At what pressure does Ge (P6_3/mmc) reach an elastic constant C33 of 160.7 GPa, within 2.0 GPa? I addressed this with a series of PET-OMAD-S calculations in UPET 0.3.1. Calculations can be carried out only at the following settings: 0, 1.5, 3 and 6 GPa.

The initial calculation at 0 GPa resulted in 129.0 GPa. My first run, at an end of the range of settings, fell short of the target. With every remaining setting on one side of it, I continued with 1.5 GPa and obtained 149.4 GPa. A straight line through the last two runs reaches the target at about 2.3 GPa. The nearest available setting is 3 GPa, which gave 161.0 GPa. The result agrees with the target within the tolerance, and the search was complete after three runs.